**Finding a target minimum direct gap among crystals of space group P4/mmm that contain oxygen**

My aim was to find a crystal among 14 crystals of space group P4/mmm that contain oxygen with a minimum direct gap of 2.60 eV, allowing a deviation of 0.10 eV. Each candidate was calculated separately with PBE in VASP.

For each candidate, the formation energy is known from earlier calculations, as shown in the following table.

| candidate | formation energy (eV/atom) |
|---|---|
| ZrTi2Pb3O9 | -2.34 |
| CaZrSO2 | -2.62 |
| LiMg6GaO8 | -2.51 |
| Sc2TiPbO6 | -2.16 |
| YTaPb2O6 | -2.22 |
| NbBrO2 | -2.03 |
| Zr2HfPb3O9 | -2.49 |
| TaBrO2 | -2.13 |
| LaYSc2O6 | -3.21 |
| KYZr2O6 | -3.10 |
| Ca2ScNbO6 | -3.00 |
| LiZr2AsO6 | -2.10 |
| Sr2InAgO4 | -1.79 |
| Rb6IClO2 | -1.28 |

I chose the next candidate based on earlier results for crystals of space group P4/mmm that contain oxygen, where a higher formation energy usually comes with a smaller minimum direct gap.

My first calculation was for NbBrO2, with a result of 1.50 eV. The value was too low. I therefore picked CaZrSO2, with a lower formation energy of -2.62 eV/atom, and got 2.57 eV. That meets the target of 2.60 eV within the tolerance, so this is the crystal I wanted, found after two runs.